### Finding a wanted band gap among crystals with the zinc-blende structure

Among 9 crystals with the zinc-blende structure, we look for a band gap of 1.6 eV, give or take 0.1 eV. The candidates are calculated one after another using TASK in GPAW. Structural relaxation was done in a separate step with PBE, ahead of these calculations.

Here are the candidates together with their known mean atomic mass.

\begin{tabular}{lr}
\hline
candidate & mean atomic mass (u) \\
\hline
CaS & 36 \\
AlAs & 51 \\
HfC & 95 \\
GaP & 50 \\
BAs & 43 \\
InAs & 95 \\
InN & 64 \\
InP & 73 \\
GaAs & 72 \\
\hline
\end{tabular}

Among crystals with the zinc-blende structure, a higher mean atomic mass has mostly gone with a smaller band gap in earlier results, which helps us decide what to try. First up is InAs. Its band gap is 0.4 eV. That is too low, so the next candidate should have a lower mean atomic mass: InP, with 73 u. It gives 1.6 eV. This is close enough, so the search ends with this crystal after two runs.